I wanted to know at which pressure the density of Si5Ge4Sn (R3m) would come to 4.07 g/cm³, within 0.01 g/cm³. This was worked out with r2SCAN calculations in VASP 6.6.1. Runs were possible only at the settings 0, 1, 2 and 4 GPa, so the calculations were limited to these values.

The first setting tried was 4 GPa, and the result was 4.26 g/cm³. At this point the value was too high. From physics, pressure raises the density. Following this, 2 GPa was run next and gave 4.17 g/cm³.

A linear estimate from the last two runs put the target at about -0.2 GPa. The closest setting available was 0 GPa, and the run there gave 4.07 g/cm³. Since this lay within the tolerance, no further runs were needed, and three runs had been made in total.